## How to screen crystals of three elements for a target maximum zone-centre phonon frequency without LO shift

Using r2SCAN in the unnamed plane-wave code, we will calculate the maximum zone-centre phonon frequency without LO shift of 13 crystals of three elements one by one until we find one at 193.14 cm⁻¹, allowing a deviation of 20.00 cm⁻¹. Before we start, let's look at the bulk modulus of each candidate, as found in earlier calculations.

```
candidate,structure,bulk modulus (GPa)
BaTiO3,cubic perovskite,180.85
In3As2P,Imm2,61.04
In4PN3,P-43m,113.24
LaCd2Ge2,P-3m1,63.19
Ga3BiAs2,I-4m2,59.37
TiTaGe2,R-3m,137.22
TiWN,Pmn2_1,285.69
ZrTiN,Pmn2_1,193.82
TaMoN,R3m,299.54
Mo2SbAs,P-6m2,171.55
InCuTe2,I-42d,49.09
Ti2AsC,R-3m,177.24
Mg2AsH,P4/mmm,64.57
```

Here a trend helps: among crystals of three elements, a higher bulk modulus mostly goes with a higher maximum zone-centre phonon frequency without LO shift, according to earlier results. This guides which candidate to try next.

The first candidate is Ti2AsC, and its maximum zone-centre phonon frequency without LO shift comes out as 559.95 cm⁻¹. The value lies above the target. A crystal with a lower bulk modulus is therefore next: InCuTe2, whose bulk modulus is 49.09 GPa. It gives 170.43 cm⁻¹. A straight line through the last two results puts the target at a bulk modulus of about 56.56 GPa. Among the crystals left, Ga3BiAs2 comes nearest (59.37 GPa), and it gives 245.23 cm⁻¹. After three runs, it is time to take stock. The rule behind the search, together with the results we have, places the wanted bulk modulus between 49.09 GPa and 59.37 GPa. No candidate that is still untried lies in that range. Of everything computed, InCuTe2 came nearest, at 170.43 cm⁻¹.